The question addressed here is what share of Nb replaced by V gives Nb4N5 (I4/m) a density of states near the Fermi level of 0.37 states/eV per atom, to within 0.02 states/eV per atom. Each step is a calculation with AM05, carried out in SIESTA 5.4.2. Structures were taken as relaxed with r2SCAN prior to the calculations reported here. The available settings are limited to 0, 25, 50, 75 and 100 %.

A first calculation at 100 % returns 0.56 states/eV per atom. The first run used a setting at one end of the available range, and its value was too high. Only settings on one side therefore remain, and the next is 50 %, which gives 0.44 states/eV per atom.

A straight line through the last two runs reaches the target at about 21 %. The nearest available setting is 25 %, which gives 0.36 states/eV per atom. This meets the target within the tolerance, and the search finished after three runs.